### Sn2Se3S (P-3m1): pressure required for a given mean nearest-neighbour distance

Objective: a mean nearest-neighbour distance of 2.672 Å ± 0.001 Å for Sn2Se3S (P-3m1), reached by adjusting the pressure. Method: PBE+D3(BJ), run in GPAW. The search is confined to 0, 0.5, 1 and 1.5 GPa, since runs are possible at these settings only.

The first run, at 0 GPa, gives 2.683 Å. The result so far is too high, and pressure usually brings the atoms closer together. On that basis the search continues with 1 GPa, which returns 2.675 Å. A straight line through the last two runs reaches the target at about 1.37 GPa. The nearest available setting, 1.5 GPa, gives 2.672 Å. The search ends here, since the result is close enough to the target. Total: three runs.